Dependence of the maximum zone-centre vibration frequency of AlAs (zinc blende) on share of As replaced by Sb

The question was at which share of As replaced by Sb the maximum zone-centre vibration frequency of AlAs (zinc blende) comes to 352 cm⁻¹, within 3 cm⁻¹. We answered it with PBE calculations in GPAW. Runs can be performed at 0, 25, 50, 75 and 100 %, and at no other setting.

The starting point was 25 %, which gave 376 cm⁻¹. Since one run alone gives no direction and the value was too high, a second run followed at 75 %. It yielded 343 cm⁻¹. Drawing a straight line through the last two results gives about 61 % for the target. The closest setting available, 50 %, gave 360 cm⁻¹. No available setting meets the tolerance. The results for 50 % and 75 %, two adjacent settings, lie on either side of 352 cm⁻¹. The better of these is 50 %, giving 360 cm⁻¹. Interpolating linearly between them, the target would be reached at about 62 %.